At which pressure does the band gap of Cu2O (Pn-3m) hit 1.229 eV, within 0.020 eV? We find out by running G0W0@PBEsol calculations in VASP. The geometries were taken as relaxed with PBEsol, a different method from the one used for these results. We can run the calculations at 0, 3, 6 and 9 GPa and at no other settings.

The first run, at 0 GPa, gives 1.333 eV.

Too high at the very first setting, which was already at the edge of the range. So the search can only continue on one side, and 6 GPa is the next stop. It returns 1.127 eV.

The straight line through the two most recent runs hits the target around 3.0 GPa. At 3 GPa, the nearest available setting, we get 1.222 eV.

Close enough to the target of 1.229 eV, so we are done after three runs.